# Target band gap of ZnCdSeS (Pmm2): determination of the strain along [001] under uniaxial stress

Calculations with r2SCANh in VASP determine the strain along [001] under uniaxial stress at which the band gap of ZnCdSeS (Pmm2) comes to 1.98 eV, within 0.01 eV. The crystal structures were relaxed beforehand with PBE. Calculations are available only at -1.6, -0.8, 0, +0.8 and +1.6 %.

Starting at −1.6 % gives 2.00 eV.

With the first run at an extreme setting giving too high a value, the search can continue on one side only. It continues with 0 %, which gives 1.96 eV.

A straight line through the last two runs reaches the target at about −0.80 %. The nearest available setting, −0.8 %, gives 1.98 eV.

This meets the target within the tolerance, and no further runs are needed.